Among 9 crystals that contain gallium, one with a minimum direct gap of 3.637 eV is sought. The tolerance is 0.100 eV. Candidates are calculated one after the other with r2SCAN in VASP.

Earlier calculations give the formation energy of each candidate. The table lists them.

| candidate | structure | formation energy (eV/atom) |
|---|---|---|
| LaScGa2O6 | I-42m | −2.8496 |
| GaIn3N4 | P-4m2 | −0.2161 |
| Ga4CdSb4Se | R3m | −0.3279 |
| NbGaO4 | P2/c | −2.6139 |
| AlGaIn2N4 | Cmmm | −0.2050 |
| GaBSbAs | R3m | −0.0187 |
| GaB2Sb2As | Imm2 | 0.1080 |
| Al3GaB2N6 | P3m1 | −1.0939 |
| BaZrGa2O6 | P4/mmm | −2.4977 |

Among crystals that contain gallium, a higher formation energy mostly goes with a smaller minimum direct gap. Earlier results show this. The choice of candidate follows from it.

GaIn3N4 is calculated first. Its minimum direct gap is 0.195 eV.

That is too low. The next candidate has a lower formation energy. It is LaScGa2O6, with a formation energy of −2.8496 eV/atom. It gives 3.607 eV.

The match is found. The search ends here, after two runs.